# Share of Ga replaced by Al as a control on the lattice parameter c of Ga3As2P (P3m1)

We sought the share of Ga replaced by Al at which the lattice parameter c of Ga3As2P (P3m1) reached 9.7095 Å to within 0.0020 Å, using PBEsol calculations in VASP. Runs were possible only at 0, 33.3, 66.7, 77.8 and 100 %.

We started at 33.3 %, which gave 9.6884 Å. The value was below the target, and the direction was not yet known, so we tried 77.8 % next. This gave 9.7091 Å. That result lay close enough to the target of 9.7095 Å, so no further runs were made.